Determination of the biaxial strain in the (0001) plane at which Li4NCl (R-3m) attains a given strain normal to the plane

At what biaxial strain in the (0001) plane does the strain normal to the plane of Li4NCl (R-3m) come to 0.34 %? A result within 0.04 % is accepted, and each run is made with PBEsol in VASP 6.6.1. Calculations can be carried out at the following settings only: -1, -0.5, +0.5 and +1 %.

First, the calculation is carried out at +1 %. The result is −0.42 %. The next setting is fixed by the observation that a crystal that is stretched in a plane usually gets thinner across it. As the present value is too low, the run is made at +0.5 %. It gives −0.21 %. From a linear estimate based on the last two results, the target should be reached near −0.81 %. The run is therefore made at −1 %, the closest setting available, and 0.42 % is obtained. As the target lies between the outcomes at −1 % and +0.5 %, the next run is placed at −0.5 %. This yields 0.21 %. The target of 0.34 % cannot be met with the available settings. It falls between the results for the adjacent settings −1 % and −0.5 %, neither of which is close enough. The setting −1 % is the nearest, with 0.42 %. By straight-line interpolation, the target would be reached at about −0.81 %.